Solving for pressure: the change in volume per atom of YAgO2 (P6_3/mmc)

At which pressure does the change in volume per atom of YAgO2 (P6_3/mmc) reach -6.076 %, within 0.400 %? PBEsol calculations in the unnamed plane-wave code answer this. Runs are possible at 4, 8, 12 and 16 GPa, and at no other setting.

The first run, at 12 GPa, gives -8.392 %. That is too low, and one run does not show which way to go, so we try 16 GPa. It gives -10.550 %. A straight line through the last two runs reaches the target at about 7.7 GPa. The nearest available setting, 8 GPa, gives -5.973 %. The result meets the target -6.076 % within the tolerance, and we stop here after three runs.

Here are all the runs from the steps above, listed in the order in which they run.

| pressure (GPa) | change in volume (%) |
|---|---|
| 12 | -8.392 |
| 16 | -10.550 |
| 8 | -5.973 |